The question was at which strain along [0001] under uniaxial stress the mean nearest-neighbour distance of MgZnO2 (R-3m) reached 2.0934 Å, within 0.0005 Å. It was answered with rigid-ion Morse calculations in LAMMPS 22 Jul 2025. Runs were available for -3, -2, -1 and 0 %, and only for these.

A first run was made at 0 %. It gave 2.0968 Å. The value so far was too high. Because stretching a crystal usually moves its atoms apart, the next run used -1 %, which gave 2.0934 Å. This was within the tolerance, and the search ended after two runs.